## Tuning the band gap of SnO (P4/nmm) through the number of layers

Using SIESTA with LDA, we search for the number of layers at which the band gap of SnO (P4/nmm) comes to 0.230 eV within 0.100 eV. The choice is restricted to the settings 1, 2, 3 and 5 layers, since runs are possible at these values only.

The first run, at 2 layers, gives 0.834 eV. Since the result is too high and the direction is not yet known, a second run at 5 layers is needed. It yields 0.000 eV.

Since the results at 2 layers and 5 layers bracket the target, the next run is at 3 layers, in between. It yields 0.294 eV. With the result inside the tolerance around the target of 0.230 eV, the search is complete.